### A screen of crystals of three elements for a given effective hole mass

The aim is to find, among 9 crystals of three elements, one with an effective hole mass of 1.09 mₑ (tolerance 0.05 mₑ). Candidates are calculated one by one using PBE+D3 in SIESTA. Structures were taken as relaxed with PBE prior to the calculations reported here.

For each candidate, the band gap is already known from earlier calculations and is given here.

\begin{tabular}{lrr}
\hline
candidate & structure & band gap (eV) \\
\hline
Mg3B2Se6 & Pnnm & 1.37 \\
InB2P3 & R3 & 0.53 \\
Si3SnO8 & Immm & 2.86 \\
Al5As4P & R3m & 1.47 \\
Si3SnO8 & Imm2 & 2.86 \\
Si2GeN4 & P2\_1/m & 3.54 \\
ZnSiS3 & R3c & 0.43 \\
LuAl3O6 & R3 & 4.87 \\
AlGa4P5 & I-4 & 1.67 \\
\hline
\end{tabular}

The choice was guided by earlier results for crystals of three elements: where the band gap is larger, the effective hole mass is mostly larger as well.

First candidate: Mg3B2Se6, 0.99 mₑ. As the result falls short of the target, the next candidate has a larger band gap. AlGa4P5 (1.67 eV) yields 0.23 mₑ. Against expectation, AlGa4P5 took the result away from the target. Clearly more than band gap is involved. The search proceeds with the remaining candidates. To bring the value up, a candidate with a larger band gap is needed. Si2GeN4, whose band gap is 3.54 eV, gives 1.12 mₑ. The search ends with this crystal, whose result is within the tolerance.